Our target is a maximum lasting d-shell moment of 2.52 μB, with a tolerance of 0.10 μB, somewhere among 12 crystals that contain nickel. We calculate the candidates one by one with PBEsol+DMFT in w2dynamics. The geometries used here come from an earlier relaxation with r2SCAN. The calculations assume a paramagnet at 600 K. Earlier calculations give the maximum instantaneous d-shell moment of each candidate, listed in the table below.

```
candidate  structure  max. instantaneous moment of a d shell (μB)
Fe3Ni4Ir2       Fmm2                                        2.582
InNiCu2       P4/mmm                                        0.951
Al5Ni         I4/mcm                                        0.969
GaNi4Ge3       Im-3m                                        0.957
Ni3Sn2Sb      P6/mmm                                        0.953
SrNi2O3         Cmmm                                        1.858
Ni2W            Cmcm                                        1.046
Ta2Al3Ni    P6_3/mmc                                        0.990
MnNi3         I4/mmm                                        3.612
Co2NiPt5      I4/mmm                                        1.937
AlNiAg3           Cm                                        1.024
Zr2Ni         I4/mcm                                        1.039
```

Earlier results for crystals that contain nickel show that those with a larger maximum instantaneous d-shell moment mostly have a larger maximum lasting d-shell moment. This guides which candidate to try next.

The search begins with Zr2Ni, whose maximum lasting d-shell moment is 0.03 μB. Since the value is too low, we pick Fe3Ni4Ir2, whose maximum instantaneous d-shell moment is larger at 2.582 μB. The calculation gives 2.19 μB. That is too low, so the next candidate has a larger maximum instantaneous d-shell moment: MnNi3, with 3.612 μB. It gives 3.43 μB. After three runs, the workflow stops without finding a suitable crystal. The earlier results and the search rule point to a maximum instantaneous d-shell moment between 2.582 μB and 3.612 μB. No candidate left to try lies in that interval, and the nearest value we obtained was 2.19 μB, for Fe3Ni4Ir2.